Which of 13 crystals that contain cobalt has a formation energy of -0.0826 eV/atom, within 0.0200 eV/atom? We calculate the formation energy with r2SCAN in VASP 6.6.1, one candidate at a time. The table below lists the mean atomic mass of each candidate, which is already known:

| candidate | structure | mean atomic mass (u) |
|---|---|---|
| Al8CoNi3 | Pm-3m | 37.6 |
| Nb4CoP | P4/mcc | 76.9 |
| CoAuSn8 | C222 | 120.6 |
| CoP2 | Pa-3 | 40.3 |
| CoNiRu2Si8 | Cm | 45.4 |
| MnFeCo3Ni3 | P-4m2 | 58.0 |
| NbCo2Ru | P4/mmm | 78.0 |
| TiCo4W | R-3m | 77.9 |
| CoP | WC type | 45.0 |
| Co3Ru2Si10 | I4/mmm | 44.0 |
| CoBi | NiAs type | 134.0 |
| CoNiSi4 | Pmmn | 38.3 |
| TiCo2PtSi4 | Pm | 59.1 |

To choose among the candidates, the search uses what earlier results show for crystals that contain cobalt, namely that a higher mean atomic mass mostly comes with a higher formation energy. Starting with TiCo2PtSi4, we find a formation energy of -0.4387 eV/atom. The value falls short, so the search moves to a higher mean atomic mass. CoAuSn8, at 120.6 u, returns 0.0309 eV/atom. This is too high, so the next candidate has a lower mean atomic mass: NbCo2Ru, with 78.0 u. It gives -0.0503 eV/atom. The result lies above the target. We therefore turn to Nb4CoP, whose mean atomic mass of 76.9 u is lower, and obtain -0.4596 eV/atom. Too low, so we pick a crystal with a higher mean atomic mass, namely TiCo4W at 77.9 u. It yields -0.0657 eV/atom. That matches the target of -0.0826 eV/atom, and the search stops after five runs.